Runs in SevenNet 0.13.0 with SevenNet-0 are used to find the share of Zn replaced by Cd at which the lattice parameter c of Mg3Zn2O5 (R-3m) comes to 37.665 Å, to within 0.100 Å. Calculations are limited to 0, 25, 50, 75 and 100 %.

The search begins at 0 %, which gives 37.036 Å.

The first run used the setting at one end of the range, and its value was too low. Only settings on one side remain, so 25 % is next. It gives 37.615 Å. The result is within the tolerance. The search is complete after two runs.